The uniaxial stress of AlGa4InN6 (Cmmm) should come to −3.9 GPa, give or take 0.4 GPa. We vary the strain along [001] under uniaxial stress and compute the uniaxial stress with PBEsol in VASP 6.6.1. Calculations exist for -1.6, -0.8, +0.8 and +1.6 % and for no other settings.

A first calculation at −0.8 % returns −2.0 GPa. The value so far is too high. Since more stretching needs more tensile stress, the next setting is −1.6 %. It gives −4.1 GPa. That matches −3.9 GPa within the tolerance, and the search is done. For exactly −3.9 GPa, interpolation gives about −1.524 %.